Tuning the band gap of NaLiMg2F6 (Amm2) by biaxial strain in the (100) plane

Which biaxial strain in the (100) plane gives NaLiMg2F6 (Amm2) a band gap of 7.030 eV, within 0.020 eV? Runs with PBEsol in Quantum ESPRESSO settle it. Runs can be done only at -2, -1, 0, +1 and +2 %.

The run at -2 % comes first and returns 7.133 eV. The first run used an end setting of the range and its result was too high, so only settings on one side remain. The next is 0 %, which gives 6.912 eV.

A straight line through the last two results points to roughly -1.1 %. We take -1 %, the nearest setting available, and get 7.023 eV. The result is close enough to 7.030 eV, and the search ends here.

The table lists all runs described above in the order in which they were made.

| strain (%) | band gap (eV) |
|---|---|
| -2 | 7.133 |
| 0 | 6.912 |
| -1 | 7.023 |